Picking one of the yttrium-doped crystals that contain oxygen by its change in volume per atom

We look for a crystal with a change in volume per atom of 2.892 %, within 0.200 %. There are 12 yttrium-doped crystals that contain oxygen to choose from. Each candidate is calculated on its own, with MACE-MPA-0 in MACE 0.3.16. For each candidate, the distance to the site's neighbours is known from earlier work. Here are the values.

```
candidate  crystal structure                     defect  mean distance to neighbours (Å)
Ba5Ta4O15              P-3m1  Y-doped, cell of 24 atoms                             2.80
Zn5CdO6                 P3m1  Y-doped, cell of 36 atoms                             2.20
SrTaNO2                 C2/m  Y-doped, cell of 40 atoms                             2.82
ZrHfO4                P2_1/m  Y-doped, cell of 24 atoms                             2.32
ScTaO4                  P2/c  Y-doped, cell of 24 atoms                             2.26
ZrO2                  Pca2_1  Y-doped, cell of 24 atoms                             2.32
LaMg2TaO6                R-3  Y-doped, cell of 40 atoms                             2.32
ZrSiO4              I4_1/amd  Y-doped, cell of 48 atoms                             2.34
Zn3CdO4                   Pm  Y-doped, cell of 32 atoms                             2.16
CaCuO2                P4/mmm  Y-doped, cell of 32 atoms                             2.44
CaSc2SnO6                 R3  Y-doped, cell of 40 atoms                             2.27
ScAl2InO6                 R3  Y-doped, cell of 40 atoms                             2.30
```

Among yttrium-doped crystals that contain oxygen, the change in volume per atom is mostly smaller where the distance to the site's neighbours is larger. This is known from earlier results. We choose candidates with it in mind. For Y-doped ScAl2InO6, the first candidate, the change in volume per atom is 0.659 %. The value is below the target. So the next crystal should have a smaller distance to the site's neighbours. Y-doped Zn3CdO4 has 2.16 Å, and it gives 3.157 %. A straight line through the last two results puts the target at a distance to the site's neighbours of about 2.17 Å. Of the crystals left, Y-doped Zn5CdO6 comes nearest, with 2.20 Å. It gives 2.786 %. So this crystal is the one we wanted. We stop.